We want to find the biaxial strain in the (010) plane at which MnFeNiPt (Pmmm) has a density of 11.789 g/cm³, with a tolerance of 0.008 g/cm³. To do this, we run SevenNet-l3i5 calculations in SevenNet at several settings. Runs were not possible at arbitrary settings. We could use 0, +0.8, +1.6 and +2.4 % and no others.

To start, we try 0 %, which gives 11.937 g/cm³. The result so far is too high. Since stretching a crystal usually lowers its density, the next setting should lie on the side that corrects this, so we ran +1.6 %, which gave 11.835 g/cm³. Drawing a straight line through the last two results, we expect the target near +2.32 %. We take the closest setting we can, +2.4 %, and get 11.786 g/cm³. The value is within the tolerance, which completes the search after three runs.